We have 8 films with (010) faces that contain sulfur and want the one whose electron affinity is 3.1 eV, within 0.1 eV. Each candidate gets its own LDA calculation in SIESTA, one after another. To start with, this is the band gap of each candidate from earlier calculations:

```
candidate        crystal structure                    film  band gap (eV)
SnS(010)                      Pnma                   6.0 Å           0.68
PdS2(010)                     Pbca                   5.6 Å           0.57
Bi3SbTe4S2(010)                 Cm                   8.5 Å           0.37
Pb2TeS(010)                      –   8 Å, S at the surface           0.45
MgZn2S3(010)                    Cc                   5.7 Å           2.85
K2SCl2O5(010)                    –  11 Å, S at the surface           3.32
ZnCd2Te2S(010)                Imm2                   4.3 Å           1.49
Zn2SeS(010)                 Pmc2_1                  13.7 Å           1.87
```

For films with (010) faces that contain sulfur, earlier results show that the band gap and the electron affinity mostly move in opposite directions, with a larger band gap going along with a smaller electron affinity, and that guides the search. First up is ZnCd2Te2S(010), which gives 3.7 eV. We're above the target, so we pick MgZn2S3(010), whose band gap of 2.85 eV is larger. That gives 3.1 eV. That settles it: this crystal is the one we were looking for.